We look for a crystal with a Drude plasma energy of 5.79 eV, allowing 0.10 eV. There are 8 candidates, all crystals of the NiAs type that contain tellurium. The calculations use PBEsol in the unnamed code, one candidate at a time. Earlier calculations provide the volume per atom. The table shows it for each candidate.

```
candidate  volume per atom (Å³)
RhTe                      19.49
CoTe                      16.72
PtTe                      21.40
ZrTe                      23.15
ScTe                      24.55
PdTe                      21.01
LaTe                      33.32
NiTe                      17.68
```

For crystals of the NiAs type that contain tellurium, those with a larger volume per atom mostly have a lower Drude plasma energy. This guides the choice.

NiTe is calculated first. Its Drude plasma energy is 6.01 eV. That is too high. So a crystal with a larger volume per atom is next: RhTe, with 19.49 Å³. It gives 5.83 eV. The result meets 5.79 eV. This is the crystal we sought, found after two runs.